I looked for a crystal among 10 crystals that contain niobium whose elastic constant C33 is 212.1 GPa, allowing 10.0 GPa either way, using PET-OMat-S in UPET on one candidate at a time. Earlier calculations give the following mean nearest-neighbour distance for the candidates:

```
candidate           mean nearest-neighbour distance (Å)
Nb8GaNi2Si (P422)                                 2.586
Ta2Nb3WC3N3 (P31m)                                2.196
TaNbAl10 (P312)                                   2.814
TiNbRuN3 (P3m1)                                   2.099
TiTa2Nb2N5 (P-6m2)                                2.220
TiTaNb2Ni8 (R3m)                                  2.502
Zr2Nb3N5 (P-6m2)                                  2.258
TiTa2Nb2WN6 (P-6)                                 2.074
Ta3NbNi8 (P3m1)                                   2.499
TaNbC2 (P4/mmm)                                   2.245
```

Among crystals that contain niobium, a larger mean nearest-neighbour distance has mostly gone with a lower elastic constant C33 in earlier results, so I let that guide which candidate to try.

The first run, on TiTaNb2Ni8, gives 322.0 GPa. The result is too high. Next is Nb8GaNi2Si, whose mean nearest-neighbour distance is larger at 2.586 Å, and it gives 269.8 GPa. To bring the value down I go to a larger mean nearest-neighbour distance: TaNbAl10 at 2.814 Å gives 212.8 GPa. This crystal meets the target within the tolerance, and I stopped after three runs.